Sought: the share of In replaced by Ga at which the film height of InSbTe3 (single layer) reaches 6.977 Å, within 0.004 Å. This is answered by calculations with PBEsol in GPAW 26.7.0. Only the settings 0, 33.3, 66.7 and 100 % can be used for runs.

A first run at 66.7 % gives 7.000 Å. The value is too high, and the direction to go is not yet clear. A second run at 100 % gives 6.976 Å. This result lies within the tolerance, so no further runs are needed. Total: two runs. Interpolation between runs puts exactly 6.977 Å at about 98.6 %.